The aim of this numerical experiment is to find, among 9 carbon-doped crystals that contain nitrogen, one whose substitution energy is -0.5 eV within 0.1 eV. The substitution energy is calculated with PBE in the unnamed plane-wave code, one candidate at a time. The following table lists the change in volume per atom of each candidate, as known from earlier calculations.

```
candidate   crystal structure                     defect  change in volume (%)
AlW2N                P6_3/mmc  C-doped, cell of 32 atoms                 0.214
Sr6GaN5              P6_3/mcm  C-doped, cell of 24 atoms                 0.945
BaCa3Zn2N4               Amm2  C-doped, cell of 30 atoms                 0.314
Mg2SiSnN4                 I-4  C-doped, cell of 40 atoms                 0.891
YSc5In2N8                 R3m  C-doped, cell of 48 atoms                 0.496
Y2ScAlN4                 R-3m  C-doped, cell of 32 atoms                 0.865
W2MoN3                    R32  C-doped, cell of 24 atoms                 0.132
TiPN3                    Amm2  C-doped, cell of 30 atoms                 1.120
Zr4Hf3N7                 C2/m  C-doped, cell of 28 atoms                 0.601
```

For carbon-doped crystals that contain nitrogen, earlier results indicate that a larger change in volume per atom mostly comes with a higher substitution energy, so the next candidate is picked accordingly.

The calculation for C-doped Sr6GaN5, the first candidate, yields 2.9 eV.

The result is above the target, so we continue with C-doped W2MoN3, a candidate with a smaller change in volume per atom (0.132 %), and obtain -0.5 eV.

With this value inside the tolerance, the crystal sought has been found, and the search ends after two runs.